We search for the biaxial strain in the (11-20) plane that brings the volume per atom of Ti2Ge2Te5 (P-3m1) to 25.782 Å³ ± 0.060 Å³. All runs use rev-vdW-DF2 in Quantum ESPRESSO 7.5. Calculations can be done at -0.75, 0, +0.75 and +1.5 % only.

First run: 0 %, giving 25.945 Å³. The last result is too high, and stretching a crystal usually gives it more volume. The next setting is −0.75 %. It yields 25.647 Å³. Between −0.75 % and 0 % there is no further setting to try. Their results enclose 25.782 Å³, yet neither is within the tolerance. The closer one is −0.75 %, at 25.647 Å³. A linear estimate places the target near −0.41 %.